I searched for the biaxial strain in the (100) plane that gave Co2RhRu (C2/m) a net spin moment per atom of 0.831 μB within 0.006 μB, calculating each setting with PBE in VASP. Only the settings -1, 0, +1 and +2 % were available for runs, so I could not check anything in between.

I started at 0 %, which gave 0.747 μB.

This was too low. With only one result I could not tell which way to move, so the second run was at +2 %, giving 0.834 μB.

The result was within the tolerance, which ended the search after two runs.